For MgSe (rock salt), the strain along [111] under uniaxial stress was sought at which the band gap equalled 1.580 eV to within 0.020 eV. The band gap was calculated with PBEsol using VASP. Runs were possible only at the following settings: -3, -2, -1 and 0 %.

At 0 %, the initial calculation yielded 1.766 eV. Because the opening run sat at an extreme of the range and its result exceeded the target, the search continued from the one side left open. Setting -1 % was tried next and yielded 1.693 eV. A straight line through the last two results reached the target at about -2.5 %. The nearest available setting was -3 %, which gave 1.534 eV. From a linear estimate based on the last two runs, the target was expected at about -2.4 %. The next run, at -2 %, gave 1.616 eV. The target of 1.580 eV lay between the results for the neighbouring settings -3 % and -2 %, but neither came within the tolerance. The closer of the two was -2 %, with 1.616 eV. A straight-line interpolation between the two results placed the target at about -2.4 %.

All runs from the preceding account are collected in the table below, in chronological order.

```
strain (%)  band gap (eV)
0                   1.766
-1                  1.693
-3                  1.534
-2                  1.616
```